Among 10 crystals of space group P-4m2, we looked for a crystal with a lattice parameter a of 5.08 Å, within 0.04 Å. Each candidate was calculated separately with rVV10 in the unnamed code. The table below gives the mean atomic mass of every candidate, which was known beforehand.

```
candidate   mean atomic mass (u)
ZnCoTe2                       95
GeSn3                        107
SiGe3                         61
AlBP2                         25
CdCoSe2                       82
ZnCoSe2                       71
Pb2SeO                       127
TiAl2GaSb4                    82
Pb2TeO                       139
ZnCoS2                        47
```

Earlier results for crystals of space group P-4m2 showed that those with a higher mean atomic mass mostly had a larger lattice parameter a, and this guided the choice of candidates.

The calculation for the first candidate, ZnCoS2, gave 3.96 Å.

With the result too low, we chose Pb2SeO, whose mean atomic mass of 127 u was higher. Its calculation gave 4.90 Å.

That was too low, so a crystal with a higher mean atomic mass came next: Pb2TeO, whose mean atomic mass was 139 u. It gave 5.10 Å.

This was the crystal we had been looking for, and the search ended there.